Which share of Ru replaced by Mo brings the density of RuGe (P2_13) to 9.52 g/cm³, within 0.05 g/cm³? r2SCAN calculations in GPAW 26.7.0 give the answer. Runs are possible only at 0, 25, 50, 75 and 100 %.

The first run, at 100 %, gives 9.12 g/cm³. The opening run took the outermost setting and fell short of the target. This leaves a single direction open. Moving to 50 % gives 9.61 g/cm³.

Since the results at 50 % and 100 % bracket the target, 75 % is tried next and gives 9.36 g/cm³. Between the neighbouring settings 50 % and 75 % the result crosses the target 9.52 g/cm³, yet both miss the tolerance. 50 % is the closest, at 9.61 g/cm³, and a straight line between the two results meets the target at roughly 59 %.